Using PBEsol in FLEUR, runs at several settings of strain along [001] under uniaxial stress are made until the minimum direct gap of SiGeO4 (Cmmm) lies within 0.03 eV of 2.93 eV. Runs can be done only at -2.4, -1.2, 0, +1.2 and +2.4 %.

Run one is made at 0 % and gives 3.04 eV.

The result lies above the target. To find the direction, a second run is made at +2.4 %: 2.79 eV.

The straight line through the last two points meets the target near +1.1 %. Next, then, is +1.2 %, with 2.92 eV.

The search therefore ends here, after three runs, with a result close enough to 2.93 eV.

Below is a summary of all runs, kept in the order in which they were performed.

```
strain (%),minimum direct gap (eV)
0,3.04
2.4,2.79
1.2,2.92
```